This search goes through 12 crystals that contain titanium to find one with a bulk modulus of 103.9 GPa within 8.0 GPa. Candidates are calculated one by one using PW91 in SIESTA.

Earlier calculations give the formation energy for each of the candidates, as listed below.

```
candidate,formation energy (eV/atom)
Li4Zr3Ti (I4mm),0.10
TiWCN (R3m),-0.84
Li2ZrTi (Imma),0.10
TiZn (R-3m),-0.04
Li2TiWO6 (R3),-2.56
TiIrO4 (Cmmm),-1.98
Ti2Pt2SiGe (P-4m2),-0.90
BaTiO3 (cubic perovskite),-3.30
SrTi2PbO6 (Fm-3m),-2.97
Ti3Au (Cu3Au type),-0.24
Li4ZrTi3 (I4mm),0.11
BaCaTi2O6 (P4mm),-3.36
```

For crystals that contain titanium, earlier results suggest that the formation energy and the bulk modulus move in opposite directions: a higher formation energy mostly means a lower bulk modulus. The choice of candidate follows this rule.

The first candidate is Ti2Pt2SiGe, and its bulk modulus comes out as 168.3 GPa. Since the result is too high, the next candidate should have a higher formation energy. We take Li4ZrTi3 (0.11 eV/atom) and get 34.8 GPa. Fitting a straight line to the last two results gives a formation energy of about -0.41 eV/atom. The best match left is Ti3Au (-0.24 eV/atom), which comes out at 132.9 GPa. A linear estimate from the last two results points to a formation energy of roughly -0.14 eV/atom. The closest candidate left is TiZn, at -0.04 eV/atom, which gives 98.5 GPa. With this result, the crystal we were after has been found.